**Search among crystals of three elements for a specified lattice thermal conductivity at 300 K**

The aim of this search is to identify, among 12 crystals of three elements, one whose lattice thermal conductivity at 300 K equals 11.14 W/(m K) to within 1.00 W/(m K). Each candidate was calculated individually with the unnamed plane-wave code at the r2SCAN level.

The mean atomic mass of each candidate is already known and is listed below.

```
candidate         mean atomic mass (u)
Ga2In5P7 (R3m)                      66
CuBiS2 (Pnma)                       84
MgZn2S3 (Cmc2_1)                    42
MgHgTe2 (I-42d)                    120
GaIn6Sb7 (R3m)                     115
Zn5Te2Se3 (R3m)                     82
Cd3Se2S (P3m1)                      88
Ga4Sb3As (Amm2)                     90
Ga2InAs3 (Imm2)                     80
Al7Sb6As (R3m)                      71
ScTaO4 (C2/c)                       48
Ge2SiN4 (R3m)                       33
```

Earlier results for crystals of three elements show that those with a higher mean atomic mass mostly have a lower lattice thermal conductivity at 300 K, and this trend was used to guide the choice of candidates. Starting with Ga4Sb3As, the calculated lattice thermal conductivity at 300 K is 22.01 W/(m K). The value lies above the target. The next candidate, GaIn6Sb7, has a higher mean atomic mass of 115 u and yields 11.02 W/(m K). This crystal is therefore the one sought, and the search ends here.